Which of 13 crystals of space group P4/mmm has an elastic constant C33 of 252.75 GPa, to within 8.00 GPa? To find out, the elastic constant C33 is calculated for one candidate at a time with PET-OMat-S in UPET 0.3.1.

Previous calculations supply the mean nearest-neighbour distance of all the candidates, gathered in the table below.

| candidate | mean nearest-neighbour distance (Å) |
|---|---|
| Lu2Al8Co | 2.729 |
| TiTaCo2 | 2.558 |
| Al4CuIr | 2.556 |
| In4AuPd | 2.819 |
| Cd2TeS | 2.910 |
| LaAl7N8 | 1.962 |
| Al4CuIr5 | 2.574 |
| In2AgSn | 3.152 |
| LaCrSO2 | 2.252 |
| Mn2AuSi | 2.535 |
| Zr2AgPt | 2.917 |
| Al4Ni3Ru | 2.519 |
| Fe2CoPt5 | 2.702 |

Among crystals of space group P4/mmm, a larger mean nearest-neighbour distance has usually gone together with a lower elastic constant C33. That pattern steers the search.

For Al4CuIr5, the first crystal calculated, the elastic constant C33 is 350.28 GPa. Too high, so we turn to a larger mean nearest-neighbour distance, choosing Zr2AgPt (2.917 Å), which gives 141.48 GPa. From the last two results, the linear estimate is a mean nearest-neighbour distance of about 2.734 Å. Lu2Al8Co comes nearest among those not yet tried, with 2.729 Å, and gives 181.53 GPa. The result falls short, pointing to a crystal with a smaller mean nearest-neighbour distance. We take Fe2CoPt5, at 2.702 Å, and obtain 248.18 GPa. This crystal is the one the search set out to find.